### The volume per atom of In2AsP (R3m) as a function of biaxial strain in the (11-20) plane

To pin down the biaxial strain in the (11-20) plane at which In2AsP (R3m) had a volume per atom of 27.89 Å³, within 0.07 Å³, a series of GFN1-xTB runs was made in tblite. Only a fixed set of settings was available for the simulations: -2.4, -1.2, 0, +1.2 and +2.4 %.

The initial run was made at 0 % and gave 27.24 Å³. The value so far was too low. Since stretching a crystal usually gives it more volume, the next run used +1.2 %, which gave 27.57 Å³.

Drawing a straight line through the two latest results suggested about +2.4 %. The nearest setting, +2.4 %, gave 27.93 Å³. The value was within the tolerance of the target, which ended the search after three runs.